# Share of Ti replaced by Hf needed for the target volume per atom of Y4Ti3SnO14 (R-3m)

This report tracks a search for the share of Ti replaced by Hf that brings the volume per atom of Y4Ti3SnO14 (R-3m) to 11.83 Å³ within 0.05 Å³, using PBEsol in GPAW. Only the settings 0, 33.3, 66.7 and 100 % are available for runs.

At 100 %, the first run gives 12.78 Å³.

Since the first run, at an extreme setting, came out too high, settings on only one side are left. Next: 33.3 %, giving 12.13 Å³.

A linear estimate from the last two runs puts the target near 3 %. We run at 0 %, the closest available setting, and get 11.81 Å³.

This is close enough to the target, and the search ends after three runs.

The table lists every run above in the order it was made.

```
share replaced (%),volume per atom (Å³)
100,12.78
33.3,12.13
0,11.81
```